Setting the mean nearest-neighbour distance of SnSiO4 (I4_1/amd) through the thickness of a film with (110) faces

Here is the question. At which thickness of a film with (110) faces does the mean nearest-neighbour distance of SnSiO4 (I4_1/amd) reach 1.7305 Å, within 0.0008 Å? We answer it with PET-OMAD-S calculations in UPET. There are runs at 4.6, 7, 9.3 and 11.6 Å. Those are the only settings we can use.

The search begins at 11.6 Å, which gives 1.7223 Å. At the extreme setting used first, the computed value is too low. The remaining settings lie on a single side, and 7 Å is taken next. It gives 1.7301 Å. This meets the target 1.7305 Å within the tolerance. No more runs are needed.